# Which of the crystals that contain gold reaches the wanted transverse speed of sound

The question here is which of 9 crystals that contain gold has a transverse speed of sound of 1.772 km/s, within 0.040 km/s. The transverse speed of sound is calculated for one candidate at a time with PBEsol in the unnamed code. For all candidates the mean atomic mass is known in advance, as the following table shows.

| candidate | structure | mean atomic mass (u) |
|---|---|---|
| CaCuAuSn2 | P2/m | 107.60 |
| CuAuSn2 | P-3m1 | 124.48 |
| In2Au | antifluorite | 142.20 |
| RbAuI2Br | P-1 | 123.23 |
| Ga2Au | CdI2 type | 112.14 |
| InAuPd2 | P3m1 | 131.16 |
| Nb8Au | I4/mmm | 104.47 |
| YGaAu | P6_3/mmc | 118.53 |
| SrCaAu4O8 | I-4 | 74.54 |

For crystals that contain gold, a higher mean atomic mass has mostly been found together with a lower transverse speed of sound in earlier results. The search uses this to decide which candidate to calculate next.

For InAuPd2, the first crystal calculated, the transverse speed of sound is 1.421 km/s. This is too low, so the next candidate should have a lower mean atomic mass. The choice is YGaAu, whose mean atomic mass is 118.53 u, and it gives 2.322 km/s. The linear estimate from the last two results is a mean atomic mass of about 126.24 u. Among those left, CuAuSn2 lies closest (124.48 u) and gives 1.770 km/s. This crystal satisfies the target within the tolerance, which ends the search after three runs.